Searching point defects in crystals that contain cobalt for a target change in volume per atom

Which of the 8 point defects in crystals that contain cobalt has a change in volume per atom of 3.88 %, within 0.20 %? To answer this, candidates were calculated one after another with MS2 in VASP.

Values of distance to the site's neighbours for each candidate, taken from earlier calculations, are listed below.

```
candidate  crystal structure                      defect  mean distance to neighbours (Å)
CoNi2Si6               P-3m1                      25% Fe                           2.3015
TiCo2            cubic Laves                      25% Sc                           2.7946
CoNi3Si8                Pmmm  Cu-doped, cell of 24 atoms                           2.3720
TaNbCo6               P4/mmm   W-doped, cell of 32 atoms                           2.5109
CoGe                   P2_13  Cu-doped, cell of 32 atoms                           2.6237
Fe3Co4Ni5               Pmm2                      25% Au                           2.5878
FeCoNiPd                Pmmm                      25% Ag                           2.6477
Fe2CoNi               P4/mmm                      25% Li                           2.6153
```

The selection relied on a trend seen in earlier results for point defects in crystals that contain cobalt, in which a larger distance to the site's neighbours usually accompanies a larger change in volume per atom. The search started with CoNi2Si6 with 25% Fe, yielding -0.18 %. The result lies below the target. The next candidate, Fe2CoNi with 25% Li, has a larger distance to the site's neighbours (2.6153 Å) and gave 0.52 %. To raise the value, a candidate with a larger distance to the site's neighbours was selected. FeCoNiPd with 25% Ag, with 2.6477 Å, gave 3.96 %. As the value lies within the tolerance, this is the crystal sought, found after three runs.